## Finding the strain along [010] under uniaxial stress that sets the reflectance at 589 nm of SnS (Cmcm)

Which strain along [010] under uniaxial stress brings the reflectance at 589 nm of SnS (Cmcm) to 47.09 % within 0.08 %? Runs with r2SCAN+rVV10 (shifted to the HSEsol gap) in VASP answer this. The search is limited to -1.6, -0.8, 0, +0.8 and +1.6 %. Runs at other settings are not possible.

First run: 0 %, giving 47.63 %. Above target. With only one run the direction is unclear, so we test −1.6 %, which gives 48.59 %. From the last two runs, a straight line hits the target at roughly +0.90 %. At +0.8 %, the closest setting, the result is 47.44 %. A straight line through the last two points gives about +1.53 %. The nearest available setting is +1.6 %. It yields 47.07 %. That is close enough to 47.09 %. The search stops after four runs.